Finding the pressure that gives H10C15O2 (P-1) a target band gap

At which pressure does the band gap of H10C15O2 (P-1) reach 1.710 eV, within 0.009 eV? Calculations with r2SCAN+D3(BJ) in the unnamed plane-wave code answer this. Calculations are available only at the following settings: 0, 0.5, 1 and 2 GPa.

A first calculation at 0 GPa yields 1.891 eV. Starting at an extreme setting gave a value above the target. The remaining candidates therefore all lie on one side, and 0.5 GPa is tried next. The result is 1.844 eV. Drawing a straight line through the last two results puts the target near 1.93 GPa. At the nearest setting, 2 GPa, the result is 1.713 eV. Here the result meets the tolerance, and the search ends.